**Finding a crystal with a given longitudinal speed of sound among crystals of two elements**

Here it is shown how one of 13 crystals of two elements can be found with a longitudinal speed of sound within 0.2 km/s of 2.7 km/s. Each calculation is made with PET-MAD-S 1.6 in UPET and covers a single candidate. Before the search is started, the known values of volume per atom for the candidates are listed, taken from earlier calculations.

```
candidate    structure  volume per atom (Å³)
LaBi         rock salt                  36.8
Al5Pd           I4/mcm                  16.7
NaCd3       Cu3Au type                  22.7
BP         zinc blende                  11.7
MgSe         rock salt                  20.5
ScCd         CsCl type                  22.0
SnF2          fluorite                  16.3
NbMo2             Fmmm                  16.4
SnP               I4mm                  22.4
ZrOs         CsCl type                  17.5
CoSi             P2_13                  10.5
LaPd3       Cu3Au type                  18.5
Ti2N              R-3m                  12.5
```

In earlier results for crystals of two elements, crystals with a larger volume per atom mostly showed a lower longitudinal speed of sound. Candidates are therefore picked with this trend in mind.

The search is started with CoSi. Its longitudinal speed of sound comes out as 7.4 km/s. This result is too high, so a crystal with a larger volume per atom is chosen next: NaCd3, whose volume per atom is 22.7 Å³. It gives 2.8 km/s. This result lies within the tolerance, and the search among the crystals is stopped here after two runs.